Among 11 crystals that contain tin, a band gap of 3.61 eV, within 0.10 eV, is sought. Each candidate is calculated in turn with RPBE in Quantum ESPRESSO. Structures were relaxed beforehand with PBEsol.

Each candidate is listed with its known mean atomic mass:

| candidate | structure | mean atomic mass (u) |
|---|---|---|
| Ba2TiSnO6 | P4/mmm | 53.72 |
| HfSiGeSnO8 | I-4 | 43.83 |
| HfSn3O8 | P-4m2 | 55.22 |
| SnPb3TeSe2S | Pmm2 | 132.24 |
| Hf2Fe4SnC | P4/mmm | 88.89 |
| Si3SnO8 | P3 | 27.58 |
| LiSn2BiO6 | R3 | 54.93 |
| CaSnO3 | R-3 | 41.36 |
| W2MoSnO8 | Immm | 59.19 |
| NiCuSn | P3m1 | 80.32 |
| V2MoSnO8 | Immm | 37.04 |

Among crystals that contain tin, those with a higher mean atomic mass have mostly had a smaller band gap in earlier results, and the search uses this.

Ba2TiSnO6 is calculated first and gives 1.93 eV. The value falls short of the target, so the next candidate has a lower mean atomic mass. Si3SnO8, at 27.58 u, gives 3.62 eV. This meets the target within the tolerance, so the search ends here with this crystal.